Using Quantum ESPRESSO and PBE, we search for the share of Te replaced by Se at which Cd5HgTe3S3 (Pm) reaches a volume per atom of 31.09 Å³ within 0.10 Å³. Calculations are available only at the following settings: 0, 33.3, 66.7 and 100 %.

To start, we try 66.7 %, which gives 29.03 Å³.

Because the result is too low and one run gives no direction, we add a run at 0 %, which yields 31.03 Å³. Here the result meets the target within the tolerance, and the search is complete after two runs.